## Screening crystals of space group P-6m2 that contain sulfur for a target mean nearest-neighbour distance

Among 8 crystals of space group P-6m2 that contain sulfur, we look for one with a mean nearest-neighbour distance of 2.42 Å within 0.03 Å, calculating candidates one at a time with PBE in VASP.

For all candidates, the mean atomic mass is known beforehand and listed below.

```
candidate  mean atomic mass (u)
ZrMoCS                       58
BaSrHf2S6                    77
Fe3Se2S                      60
MnMoCS                       49
BaLa3As3S                   101
ZrIn2S2N2                    59
BaLa3P3S                     85
Nb3GeS4O                     55
```

Previous results for crystals of space group P-6m2 that contain sulfur link a higher mean atomic mass mostly to a larger mean nearest-neighbour distance, and the choice is based on this.

1. The search begins with BaLa3P3S, with a mean nearest-neighbour distance of 2.95 Å.
2. The value exceeds the target, so Nb3GeS4O, with a lower mean atomic mass of 55 u, comes next and gives 2.35 Å.
3. A linear estimate from the last two results places the target at a mean atomic mass of about 58 u. The closest remaining candidate is ZrMoCS, at 58 u, which gives 2.32 Å.
4. Against the rule of thumb, ZrMoCS moved the result away from the target. The mean atomic mass is evidently not the only factor, and the search goes on. Being too low, the result calls for a higher mean atomic mass. ZrIn2S2N2, with 59 u, gives 2.43 Å.

This is the crystal sought, and the search ends.